The target for PtRu (WC type) is a volume per atom of 14.22 Å³, within 0.04 Å³. The setting to find is the biaxial strain in the (11-20) plane, and r2SCAN calculations in GPAW are used for it. The choice is limited to -3, -1.5, 0, +1.5 and +3 %. Settings in between can't be run.

We start at +1.5 % and get 14.74 Å³. So far the result is too high. We know that stretching a crystal usually gives it more volume. That points to 0 %, which gives 14.51 Å³.

Drawing a straight line through the last two results gives roughly -1.9 %. The nearest setting we can use is -1.5 %, and it gives 14.34 Å³. Going by a straight line through the last two results, the target should be near -2.6 %. At -3 %, the nearest setting, we get 14.24 Å³. That matches 14.22 Å³ within the tolerance, so no more runs are needed.